We asked at which biaxial strain in the (0001) plane the volume per atom of MgZnO2 (P3m1) reaches 11.72 Å³, to within 0.02 Å³, and answered this with LDA calculations in CP2K 2026.2. The setting can take only the values -2, -1, 0 and +1 %, and no other values were available for the calculations.

The first run, at 0 %, gives 11.63 Å³. Our value is too low. We know that stretching a crystal usually gives it more volume, so the next setting to try is +1 %, and it yields 11.71 Å³. With this, the target of 11.72 Å³ is met within the tolerance, and the search is finished after two runs.